## Ag (fcc): Fermi velocity against biaxial strain in the (111) plane

Runs with PBEsol in VASP are used to find the biaxial strain in the (111) plane at which Ag (fcc) reaches a Fermi velocity of 14.123 ×10⁵ m/s. A deviation of up to 0.008 ×10⁵ m/s is accepted. Runs are possible only at -1.5, -0.75, 0, +0.75 and +1.5 %.

The search begins with a run at 0 %, which gives 14.213 ×10⁵ m/s. The value is above the target. The direction is not yet known, so a second run follows at +0.75 %. It gives 14.170 ×10⁵ m/s.

Drawing a straight line through the last two results gives about +1.57 %. The nearest setting we can use is +1.5 %. There the value is 14.125 ×10⁵ m/s. This result meets the target. The search stops after three runs.